Finding the pressure that gives La2HfPbO6 (R-3) the density we want

The question here is simple: which pressure gives La2HfPbO6 (R-3) a density of 7.876 g/cm³, to within 0.030 g/cm³? We answer it step by step with MACE-MPA-0 calculations in MACE 0.3.16. You cannot pick any setting you like, though. A run can be carried out at 0, 2, 4 and 8 GPa only.

The first run, at 0 GPa, gives 7.558 g/cm³. At the moment the value is too low. It helps to recall that pressure raises the density. Following this, we choose 2 GPa, and the result is 7.722 g/cm³. If we draw a straight line through the last two results, it meets the target at roughly 3.9 GPa. We therefore run at 4 GPa, the closest available setting, and get 7.887 g/cm³. That is close enough to the target of 7.876 g/cm³, and we can stop.